Here is how I looked for the strain along [111] under uniaxial stress that brings the volume per atom of WMo (CsCl type) to 15.42 Å³, within 0.01 Å³. All runs used r2SCAN in VASP 6.6.1. Only -4.5, -3, -1.5 and 0 % are available as settings for these runs.

The first run, at 0 %, gave 15.71 Å³.

With the current value too high, and given that stretching a crystal usually gives it more volume, the sensible next step was −1.5 %. It produced 15.61 Å³.

Drawing a straight line through the last two results puts the target near −4.3 %, so I went to the closest setting, −4.5 %, and got 15.42 Å³.

Since that falls inside the tolerance, no further runs were needed. In total it took three runs.

All of the runs above are collected here in the order I ran them.

| strain (%) | volume per atom (Å³) |
|---|---|
| 0 | 15.71 |
| −1.5 | 15.61 |
| −4.5 | 15.42 |